Searching among crystals that contain gallium for a given maximum zone-centre phonon frequency without LO shift

This search looked for a crystal among 10 crystals that contain gallium with a maximum zone-centre phonon frequency without LO shift of 237 cm⁻¹, within 10 cm⁻¹. The maximum zone-centre phonon frequency without LO shift was computed one candidate at a time, with PET-OMat-S in UPET 0.3.1. For each candidate, the bulk modulus was known from earlier calculations. The values were as follows.

| candidate | structure | bulk modulus (GPa) |
|---|---|---|
| AlGa4Sb3P2 | R3m | 52.9 |
| GaIn2SbAs2 | Cm | 46.5 |
| GaCuS2 | I-42d | 75.5 |
| Ga6InN7 | R-3m | 189.9 |
| Cr6GaSi | R-3m | 146.8 |
| Y3Sc2GaN6 | P3m1 | 168.8 |
| Sc3Al3Ga2Ni | P-62m | 92.9 |
| Ga4InSb3As2 | R3m | 47.2 |
| Ga7As5P2 | R3m | 63.5 |
| VGaCu2Se4 | I-4 | 61.7 |

For crystals that contain gallium, earlier results had shown that a higher bulk modulus mostly went with a higher maximum zone-centre phonon frequency without LO shift. The next candidate was chosen with this in mind. The first calculation was for GaCuS2, and the result was 342 cm⁻¹. Because the result was too high, the search turned to a lower bulk modulus. GaIn2SbAs2, with a bulk modulus of 46.5 GPa, gave 229 cm⁻¹. The result was within the tolerance, so this crystal was the one looked for.